The question here is which of 12 point defects in crystals that contain yttrium has a substitution energy of 4.154 eV, to within 0.200 eV. I calculated the substitution energy of the candidates one after another with r2SCAN, using VASP 6.6.1.

Table 1 lists the distance to the site's neighbours of each candidate, taken from earlier calculations.

```
candidate  crystal structure                      defect  mean distance to neighbours (Å)
YSb              zinc blende  Zr-doped, cell of 32 atoms                           2.8225
YC2                   I4/mmm  Si-doped, cell of 24 atoms                           1.7270
YSc3InN5                 R3m  Si-doped, cell of 30 atoms                           2.5268
YGa2InN4                 I-4  Ca-doped, cell of 32 atoms                           2.3253
YSc2N3                 P-3m1   C-doped, cell of 36 atoms                           2.3163
YPtBi           half-Heusler  Si-doped, cell of 24 atoms                           2.6973
YSc5N6                  P2/m   C-doped, cell of 24 atoms                           2.3028
YScInN3                 P3m1  Hg-doped, cell of 24 atoms                           2.4411
YSi2                I4_1/amd  Hf-doped, cell of 30 atoms                           3.0010
YB4                   P4/mbm  Ga-doped, cell of 40 atoms                           1.9680
LaYAl2O6                 R32  Pb-doped, cell of 40 atoms                           2.2250
YAs                rock salt  Si-doped, cell of 32 atoms                           2.9026
```

For point defects in crystals that contain yttrium, previous results indicate that the substitution energy is mostly lower when the distance to the site's neighbours is larger. This guided my selection.

The first candidate was Ca-doped YGa2InN4, for which I obtained a substitution energy of 2.925 eV. With the result too low, I selected Pb-doped LaYAl2O6, which has a smaller distance to the site's neighbours of 2.2250 Å. It yielded 9.451 eV. A straight line through the last two results puts the target at a distance to the site's neighbours of about 2.3064 Å. Of the remaining candidates, C-doped YSc5N6 comes closest, at 2.3028 Å, and it gave 4.101 eV. I find that C-doped YSc5N6 satisfies the target with 4.101 eV, reached after three runs in total.